The question is at which strain along [0001] under uniaxial stress the minimum direct gap of Ga3InN4 (P3m1) reaches 1.61 eV, within 0.01 eV. Calculations with HSE06@PBE in GPAW 26.7.0 answer it. The input structures had been relaxed with PBE. Runs are available only at -2.4, -1.6, -0.8 and 0 %.

Run one is at 0 % and gives 1.44 eV. The starting setting was the most extreme one available. Its value fell short of the target. Settings on the far side do not exist, so the search moved the other way. With -0.8 %, the value is 1.50 eV. The last two runs, joined by a straight line, point to about -2.27 %. The next run is at -2.4 %, the nearest setting. It gives 1.61 eV. This value lies close enough to the target of 1.61 eV. The search is complete.

The table below lists all runs described above, in the order in which they were made.

```
strain (%)  minimum direct gap (eV)
0                              1.44
-0.8                           1.50
-2.4                           1.61
```